The task is to find, among 11 crystals of two elements, one with a mean nearest-neighbour distance of 2.3730 Å to within 0.0300 Å. I run PW91 in SIESTA for one candidate after another. Below, each candidate is listed with its mean atomic mass, which I already have.

```
candidate    structure  mean atomic mass (u)
HfH2          fluorite                    60
ZnAg         CsCl type                    87
TaNb5             P2/m                   108
V3Ga              Cmmm                    56
In3Pt2           P-3m1                   147
FeCo              C2/m                    57
ZrC          rock salt                    52
SiO2                P1                    20
VN             WC type                    32
ReW3              P2/m                   184
InAs       zinc blende                    95
```

Earlier results for crystals of two elements show that those with a higher mean atomic mass mostly have a larger mean nearest-neighbour distance. I use this to choose the next candidate.

The search begins with In3Pt2. Its mean nearest-neighbour distance is 2.7684 Å. The result is above the target. Next is InAs, with a lower mean atomic mass of 95 u, which gives 2.6852 Å. Above the target. A crystal with a lower mean atomic mass comes next, V3Ga with 56 u, giving 2.6119 Å. That is too high, so I take a crystal with a lower mean atomic mass next: VN, whose mean atomic mass is 32 u. It gives 2.0682 Å. From the last two results, a linear estimate puts the target at a mean atomic mass of about 45 u. Among the remaining crystals, ZrC is closest with 52 u. It gives 2.3579 Å. This crystal meets the target, and I end the search.